One at a time, 11 sheets that contain zirconium are calculated with PBEsol in GPAW until one gives a work function of 5.05 eV within 0.03 eV.

Previously calculated values of the mean nearest-neighbour distance for all candidates are collected in the table that follows.

```
candidate     mean nearest-neighbour distance (Å)
ZrHfTe2Se2                                  2.722
Zr2SnTeSe3S2                                2.627
Zr2VWS8                                     2.424
Zr2TeSe2S                                   2.637
ZrTaMoTe6                                   2.762
Zr3SnS8                                     2.555
ZrHf2TiTeSe7                                2.624
Zr2Se3S                                     2.598
Zr2TiVSe8                                   2.552
Zr3Te4S2                                    2.685
Zr2Ti2Te7Se                                 2.708
```

Within sheets that contain zirconium, previous results link a larger mean nearest-neighbour distance mostly to a smaller work function. The next candidate is chosen with this in mind.

First in line is Zr3SnS8, with a work function of 6.49 eV. A larger mean nearest-neighbour distance is needed, and ZrTaMoTe6 (2.762 Å) is calculated next, returning 4.68 eV. From a straight line through the two latest points, the target lies near a mean nearest-neighbour distance of 2.720 Å. We calculate ZrHfTe2Se2, at 2.722 Å, and obtain 4.88 eV. Following a straight line through the last two results points to a mean nearest-neighbour distance of roughly 2.688 Å. The nearest candidate, Zr3Te4S2 with 2.685 Å, gives 5.03 eV. Since this agrees with the target of 5.05 eV, the search ends with this crystal.